# A search among films that contain indium for a given ionisation energy

We search 11 films that contain indium for an ionisation energy of 4.65 eV. The tolerance is 0.04 eV. Candidates are calculated one after the other with PBE in CP2K. Structural relaxation was done separately, with PBEsol. Earlier calculations provide the following values of band gap.

| candidate | crystal structure | film | band gap (eV) |
|---|---|---|---|
| Sc5InN6(100) | C2/m | 9.5 Å | 0.6 |
| Al2Ga2InAs5(11-20) | R3m | 8.1 Å | 1.0 |
| AlIn2SbAs2(11-20) | P3m1 | 4.3 Å | 1.5 |
| Al2InAsP2(100) | Imm2 | 6.0 Å | 0.5 |
| InN(11-20) | wurtzite | 3.5 Å | 1.1 |
| Ga3In2As5(100) | C2 | 13.8 Å | 0.9 |
| InAs(110) | – | 11 Å, As at the surface | 0.7 |
| In2O3(100) | Pbcn | 16.0 Å | 1.0 |
| AlGa2In2As5(100) | Imm2 | 4.1 Å | 1.4 |
| AlIn2SbP2(010) | Imm2 | 10.6 Å | 0.4 |
| GaInTe5(100) | I-4 | 15.9 Å | 0.9 |

This trend holds for films that contain indium in earlier results: a larger band gap mostly means a higher ionisation energy. It guides the next choice. We start with Al2Ga2InAs5(11-20). It gives 5.07 eV. Too high, so a crystal with a smaller band gap is tried: InAs(110), at 0.7 eV, which gives 4.83 eV. A linear estimate from the last two results points to a band gap near 0.5 eV. The closest remaining candidate is Al2InAsP2(100) (0.5 eV). Its result is 5.48 eV. Al2InAsP2(100) breaks the rule of thumb. Its result lies further from the target. Other factors besides band gap matter. The search continues. Since the value is too high, we try AlIn2SbP2(010). Its band gap of 0.4 eV is smaller. The result is 4.63 eV. This crystal matches the target of 4.65 eV. No further candidates are needed.